### A wanted volume per atom for SiO2 (I4_1/amd) by adjusting the strain along [001] under uniaxial stress

Calculations with PET-MAD-S 1.6 in UPET are used to find the strain along [001] under uniaxial stress at which the volume per atom of SiO2 (I4_1/amd) equals 8.415 Å³ within 0.009 Å³. The choice is limited to -2, -1, 0, +1 and +2 %, since calculations are possible at these settings and at no others.

Starting at 0 %, the result is 8.507 Å³. It is known that stretching a crystal usually gives it more volume. Because the current value is too high, the next run used -2 % and obtained 8.417 Å³. Since the result is within the tolerance, the search ends.